**Selection from crystals of space group Pmm2 by mean nearest-neighbour distance**

Here the question is which of 10 crystals of space group Pmm2 reaches a mean nearest-neighbour distance of 2.8003 Å within 0.0300 Å, answered by calculating one candidate at a time with MACE-MPA-0 in MACE.

The mean atomic mass is already known for every candidate and is listed below.

\begin{tabular}{lr}
\hline
candidate & mean atomic mass (u) \\
\hline
BaCaZr2O6 & 45.59 \\
TiTaAl3Co6Ni & 60.17 \\
Zr2HfTiSi4 & 65.14 \\
NbPb2BiO6 & 81.23 \\
YSc2AlN4 & 32.73 \\
ZnHgSeS & 94.25 \\
KLuZr2O6 & 49.25 \\
NiCuAg4Sb2 & 99.65 \\
TaPt2Mo & 166.77 \\
GaIn3SbP3 & 78.61 \\
\hline
\end{tabular}

In earlier results for crystals of space group Pmm2, a higher mean atomic mass usually came with a larger mean nearest-neighbour distance. Candidates were selected with this in mind.

The search opens with GaIn3SbP3, whose mean nearest-neighbour distance comes out at 2.5447 Å. Since the value falls short, a candidate with a higher mean atomic mass comes next. That is NiCuAg4Sb2 (99.65 u), which gives 2.8002 Å. The search thus ends with this crystal, which meets the target within the tolerance.